# Identifying, among crystals of space group I4/mmm that contain nickel, a crystal with the required quasiparticle mass enhancement

Among 15 crystals of space group I4/mmm that contain nickel, we seek one whose quasiparticle mass enhancement is 2.03 within 0.07, calculating candidates one by one with PBEsol+DMFT in w2dynamics 1.1.5 on the bands of Quantum ESPRESSO 7.5. The calculations start from structures that had been relaxed with r2SCAN. DMFT describes the paramagnet at 600 K.

Previous calculations provide the maximum instantaneous d-shell moment for all of the candidates. These values are given below.

\begin{tabular}{lr}
\hline
candidate & max. instantaneous moment of a d shell (μB) \\
\hline
InNiSn & 0.940 \\
Co2Ni5Pt & 1.814 \\
SrNi2Ge2 & 0.982 \\
BaNi2As2 & 1.006 \\
InNi2Cu & 0.962 \\
NiAuSn & 0.968 \\
Ni3Sn & 0.982 \\
Zn2Ni5Cu & 0.999 \\
Ni4Sn2BiSb & 0.959 \\
NbAl5Ni2 & 1.692 \\
Al2CoNi5 & 1.555 \\
Al2Ni5Pt & 1.007 \\
InNi4Sn2Sb & 0.949 \\
ZrNi2Si2 & 0.966 \\
CoNi3 & 1.784 \\
\hline
\end{tabular}

Earlier results for crystals of space group I4/mmm that contain nickel show that those with a larger maximum instantaneous d-shell moment mostly have a larger quasiparticle mass enhancement, and this guides the choice of candidate. Starting with BaNi2As2, one obtains a quasiparticle mass enhancement of 1.25. As the result falls short of the target, the next candidate should have a larger maximum instantaneous d-shell moment. Al2CoNi5, with 1.555 μB, yields 2.02. The result agrees with the target of 2.03 to within the tolerance, so this crystal is the one required.